At what share of Pb replaced by Cd does the density of Pb (fcc) come to 10.479 g/cm³, to within 0.100 g/cm³? I looked for it with r2SCAN, run in VASP. Any run would have to use one of 0, 25, 50, 75 and 100 %.

At 50 %, the first result is 9.865 g/cm³. This is too low. I needed a second point to see the direction. At 25 % I get 10.416 g/cm³. This is close enough to 10.479 g/cm³. The search ends after two runs.